# Which biaxial strain in the (11-20) plane gives TiCo6Ge6 (P6/mmm) the mean nearest-neighbour distance we want

At what biaxial strain in the (11-20) plane does the mean nearest-neighbour distance of TiCo6Ge6 (P6/mmm) come to 2.393 Å (within 0.004 Å)? To find out, we ran PBEsol calculations in GPAW. Only a fixed set of settings is available for runs, namely -3.6, -2.4, -1.2 and 0 %.

At 0 %, the first calculation gives 2.421 Å.

Running -1.2 % next gives 2.395 Å. The choice of side comes from the fact that stretching a crystal usually moves its atoms apart, and the value before it was too high.

With 2.395 Å at -1.2 %, we are within range of 2.393 Å. The search needed two runs.